We search 15 crystals of space group P3m1 for a formation energy of -0.88 eV/atom, within 0.04 eV/atom. The calculations use HSE06 in VASP. One candidate is done at a time. We start from known values. Earlier calculations give the following volume per atom for the candidates:

| candidate | volume per atom (Å³) |
|---|---|
| GaSiCN | 10.71 |
| GaInP2 | 22.92 |
| ZnHgSeS | 24.54 |
| Al5InP6 | 21.28 |
| Mg5HgSe2S4 | 24.35 |
| AlAgO2 | 10.70 |
| Ga2SbAs | 25.86 |
| Al3Ga2InN6 | 11.50 |
| ZnS | 20.01 |
| Al3Ga2InSb6 | 30.08 |
| MgHg2Te3 | 34.82 |
| Zn5HgSe2S4 | 21.99 |
| ZnHgPbSe3 | 30.28 |
| Al3Ga2InAs6 | 23.71 |
| AlAgS2 | 18.35 |

Earlier data on crystals of space group P3m1 help here. Those with a larger volume per atom tend to have a higher formation energy. So the volume per atom points to the next candidate.

AlAgS2 is calculated first. It gives -0.81 eV/atom. Too high. Next comes a crystal with a smaller volume per atom, Al3Ga2InN6 (11.50 Å³). Result: -0.91 eV/atom. That is close enough to -0.88 eV/atom. This crystal is the answer.